Here I looked for the thickness of a film with (001) faces that gives ZrO2 (I4_1/amd) a minimum direct gap of 3.37 eV, allowing a deviation of 0.02 eV. All runs used PBE in Quantum ESPRESSO 7.5. One thing to be aware of is that the setting cannot be varied freely. Runs are possible at 5.4, 8.1, 10.8 and 13.5 Å and at no other values.

I started at 13.5 Å, which gives 3.23 eV. Starting at an extreme setting has a useful consequence here: the value was too low, so every remaining candidate lies on the same side. The next run used 10.8 Å and returned 3.27 eV. That step went the right way but not far enough, so the next run is at 8.1 Å, further on. It gives 3.36 eV. Since this is within the tolerance, the search is finished, with three runs in total.